### Screening crystals that contain carbon for a target effective electron mass

The aim is to find which of 10 crystals that contain carbon has an effective electron mass of 0.465 mₑ, within 0.020 mₑ. The effective electron mass is calculated for one candidate at a time with PBEsol in VASP.

The table lists the band gap of each candidate, taken from earlier calculations.

```
candidate          band gap (eV)
Cd4CCl4 (I4/mmm)            0.56
Rb2PtC2 (P-3m1)             1.05
Ge3C5 (P-43m)               1.22
Na4PdPtC4 (P-3m1)           0.46
Ca2MgC3N6 (C2/m)            3.57
Lu2C2O7 (C2/m)              4.19
Al4CO4 (Cmc2_1)             3.77
SiCO4 (C222_1)              6.44
CdCO3 (R-3c)                2.76
Ca5Mg3C16 (Fmmm)            1.68
```

Earlier results for crystals that contain carbon show that those with a larger band gap mostly have a larger effective electron mass. This guides the choice of the next candidate.

The first calculation, for Ca2MgC3N6, yields an effective electron mass of 0.621 mₑ. Above target. Next is CdCO3, chosen for its smaller band gap (2.76 eV), with the result 0.576 mₑ. On a linear estimate, the target corresponds to a band gap of about 0.76 eV. Among the candidates not yet tried, Cd4CCl4 is closest with 0.56 eV. Its result is 0.131 mₑ. Joining the two most recent results by a straight line indicates a band gap of about 2.21 eV. Among those left, Ca5Mg3C16 (1.68 eV) lies nearest and gives 0.475 mₑ. With this result the target of 0.465 mₑ is met, and the search stops after four runs.